The aim here is to find the pressure at which the lattice parameter c of YScAlN3 (I4mm) reaches 13.266 Å, within 0.010 Å. Calculations with PBE in VASP provide the answer. Because runs can only be performed at 0, 3, 6, 9 and 12 GPa, the question comes down to choosing among these settings.

To begin with, a run at 0 GPa gives 13.491 Å. It is known that pressure usually shortens the lattice parameters. Since the value found so far is too high, the search shifts accordingly to 3 GPa, where the result is 13.409 Å. A straight line through the last two runs reaches the target at about 8.2 GPa. The nearest available setting is 9 GPa, which gives 13.271 Å. With that, the target of 13.266 Å is met within the tolerance, and three runs turned out to be enough.